**A search by shear modulus among crystals that contain sulfur**

Search among 11 crystals that contain sulfur for a shear modulus of 33.8 GPa, within 0.5 GPa. Each shear modulus is calculated separately, with MACE-MPA-0+D3(BJ) in MACE. From earlier calculations, the formation energy is known for every candidate. It is listed below.

| candidate | formation energy (eV/atom) |
|---|---|
| Zr2SeS3 (P-3m1) | −1.5651 |
| SiSn3S8 (C2/m) | −0.5624 |
| Hf2SeS3 (P3m1) | −1.6193 |
| ScSb3Te5S (R3m) | −0.4272 |
| GaInSeS (P-6m2) | −0.5649 |
| Y2Cu2SeSO2 (Imma) | −2.0901 |
| In4TeSe2S (Pm) | −0.4520 |
| Hf5SeS9 (P3m1) | −1.6689 |
| Ga3In9TeSe9S2 (P31m) | −0.5052 |
| Sb4Te2SeS3 (Pm) | −0.2465 |
| Zr2Hf3Se7S3 (P3m1) | −1.4580 |

The choice rests on earlier results for crystals that contain sulfur. In these, the shear modulus mostly falls as the formation energy rises.

1. Start with Sb4Te2SeS3. Result: 7.3 GPa.
2. Too low. Next comes a crystal with a lower formation energy, Hf5SeS9 (−1.6689 eV/atom). Result: 24.9 GPa.
3. Since the result is too low, the next candidate has a lower formation energy. This is Y2Cu2SeSO2, with −2.0901 eV/atom. Its result: 33.8 GPa.

That is close enough to 33.8 GPa. This crystal is the answer.